The elastic constant C13 of PbTiO3 (P4mm) should come to 144.9 GPa, within 3.0 GPa. Runs with PBEsol in Quantum ESPRESSO search for the pressure that gives it. Calculations can be done at 0, 4, 8 and 12 GPa and at no other settings.

Starting at 0 GPa gives 78.8 GPa.

The opening run took the outermost setting and fell short of the target. This leaves a single direction open. Moving to 4 GPa gives 103.2 GPa.

A straight line through the two latest runs hits the target at about 10.8 GPa. At 12 GPa, the nearest available setting, the result is 146.7 GPa.

The target, 144.9 GPa, is reached within tolerance, so the search ends here after three runs.